## Matching a required minimum direct gap within crystals that contain gallium

The task is to find, among 15 crystals that contain gallium, one whose minimum direct gap equals 2.453 eV within 0.090 eV. Each candidate is calculated in turn with CP2K at the PBE+D3(BJ) level. In the following table, the volume per atom known from earlier calculations is shown for each candidate.

| candidate | structure | volume per atom (Å³) |
|---|---|---|
| LiGaTe2 | I-42d | 28.98 |
| Ga2PN | P-4m2 | 15.57 |
| Ga2SiGeO7 | Cm | 11.32 |
| Ga2AsP | R3m | 21.65 |
| AlGa2InO6 | R3 | 10.31 |
| AlGaSbAs | R3m | 25.97 |
| GaIn2AsP2 | Imm2 | 24.82 |
| GaInTe2 | P-6m2 | 32.82 |
| Ga4TeSeS2 | P3m1 | 24.38 |
| GaCuBr4 | P2/m | 24.93 |
| GaInAg2S4 | I-4 | 22.85 |
| Al2GaAs3 | P3m1 | 22.84 |
| AlGaSbAs | Pmm2 | 26.00 |
| Al2GaAsP2 | P3m1 | 21.16 |
| GaAlSb2 | P3m1 | 29.20 |

For crystals that contain gallium, a smaller minimum direct gap has mostly been found together with a larger volume per atom in earlier results, and candidates are chosen on this basis.

The search is begun with Ga4TeSeS2, for which 0.280 eV is obtained. As the value lies below the target, AlGa2InO6 is selected, having a smaller volume per atom of 10.31 Å³. It gives 2.498 eV. The target, 2.453 eV, is met by this crystal, which is therefore the one sought.